**A target electron affinity among films with (010) faces**

Which of 12 films with (010) faces has an electron affinity of 4.34 eV, within 0.07 eV? The electron affinity is calculated with PBE in VASP, one candidate at a time.

Known values of the band gap, from earlier calculations, are listed for each candidate below.

| candidate | crystal structure | film | band gap (eV) |
|---|---|---|---|
| Zn5Te2SeS2(010) | Imm2 | 4.1 Å | 1.7 |
| ScTaO4(010) | C2/c | 5.4 Å | 3.6 |
| Al6As5P(010) | Cm | 12.1 Å | 1.1 |
| Ga5Sb2As3(010) | Cm | 6.3 Å | 0.2 |
| Ga4As3P(010) | Cm | 4.0 Å | 1.6 |
| Nb2O5(010) | Pmmn | 19.5 Å | 1.3 |
| AlGaIn3As3N2(010) | Cm | 5.8 Å | 0.6 |
| ScHO2(010) | Pnma | 4.9 Å | 3.3 |
| CaMgC4(010) | Cm | 7.4 Å | 2.8 |
| Sb4Te5Se(010) | C2/m | 4.2 Å | 1.4 |
| Cd3TeSeS(010) | Imm2 | 6.6 Å | 1.2 |
| HfVO4(010) | Pc | 9.9 Å | 0.2 |

For films with (010) faces, earlier results show that the electron affinity is mostly smaller where the band gap is larger. This helps in choosing which candidate to try.

For a start, ScTaO4(010) is taken. Its electron affinity is 2.76 eV.

That is too low, so the next candidate has a smaller band gap: Sb4Te5Se(010), with 1.4 eV. It gives 3.56 eV.

The result is below the target. A crystal with a smaller band gap is next, Ga5Sb2As3(010) at 0.2 eV, and it gives 4.58 eV.

The last two results, on a straight line, point to a band gap of about 0.5 eV. Among those left, AlGaIn3As3N2(010) is closest with 0.6 eV. Its result is 4.38 eV.

This is the crystal the search was aiming for.